At which strain along [001] under uniaxial stress does the density of Sr2TiCoO6 (P4/mmm) reach 5.592 g/cm³, within 0.006 g/cm³? We answer this with a series of PBEsol calculations in VASP 6.6.1. Runs were possible at 0, +1.5, +3 and +4.5 % and at no other settings, which limits the question to these points.

Starting at 0 %, the calculation returns 5.636 g/cm³. The value so far was too high. Because stretching a crystal usually lowers its density, the next run used +1.5 %, which gave 5.595 g/cm³. The value is therefore acceptable, and the search concludes after two runs in total.